**Dependence of the volume per atom of Si4Ge3Sn3 (Imm2) on the biaxial strain in the (001) plane**

The question here is which biaxial strain in the (001) plane gives Si4Ge3Sn3 (Imm2) a volume per atom of 24.889 Å³, within 0.030 Å³. It is answered by a series of MACE-MPA-0 calculations in MACE 0.3.16. Calculations are available only at the settings -1.5, -0.75, 0, +0.75 and +1.5 %.

A first calculation at 0 % gives a value of 25.211 Å³. The value so far is too high. Since stretching a crystal usually gives it more volume, the next run used -0.75 %, which gave 25.047 Å³. A linear estimate from the last two results places the target near -1.47 %. The closest setting that can be used is -1.5 %, and it yields 24.884 Å³. This is close enough to the target of 24.889 Å³, and the search stops.